Selection of crystals of four elements by minimum direct gap

The question considered here is which of 10 crystals of four elements has a minimum direct gap of 3.17 eV, within 0.10 eV. The minimum direct gap is calculated for one candidate at a time with r2SCAN+rVV10 in the unnamed plane-wave code.

Earlier calculations provide the mean nearest-neighbour distance for every candidate. These values are given in the following table.

| candidate | mean nearest-neighbour distance (Å) |
|---|---|
| Mg2AlAgS4 (I-42m) | 2.339 |
| Y2ZnNiO6 (R-3) | 1.950 |
| ZrSnPb2O6 (Fm-3m) | 2.212 |
| AlGa2SbAs2 (Pm) | 2.477 |
| SnSb2Te2Se2 (R3m) | 2.903 |
| Hf3SnPb2O9 (P-3m1) | 2.200 |
| Ge2BiSbTe5 (R3m) | 2.939 |
| ZrTiPb2O6 (P4/mmm) | 2.150 |
| Li4TiCO6 (C2) | 1.657 |
| SrHfAl2O6 (P4/mmm) | 1.970 |

Earlier results for crystals of four elements show that those with a larger mean nearest-neighbour distance mostly have a smaller minimum direct gap. This guides the choice of candidates.

The search begins with Li4TiCO6. Its minimum direct gap is calculated to be 4.65 eV. The value lies above the target. The search therefore turns to ZrTiPb2O6, whose mean nearest-neighbour distance of 2.150 Å is larger, and obtains 2.71 eV. A straight line through the last two results places the target at a mean nearest-neighbour distance of about 2.033 Å. Of the remaining candidates, SrHfAl2O6 comes nearest (1.970 Å), and it gives 3.25 eV. Its value lies within the tolerance, and this crystal is accordingly the one that was sought. The search required three runs.